Reaching a set band gap in Pb5Te4S (I4/mmm) by adjusting the pressure

Which pressure brings the band gap of Pb5Te4S (I4/mmm) to 0.32 eV, give or take 0.01 eV? The answer comes from PBE calculations in CP2K. No values are stored for settings other than 0, 1, 2, 3 and 4 GPa.

At 4 GPa, the starting run gives 0.27 eV. A first run at the edge of the range gave a value that was too low. Because settings remain on one side only, 3 GPa is tried next. It gives 0.32 eV. Since this lies within the tolerance of the target, no further runs are needed.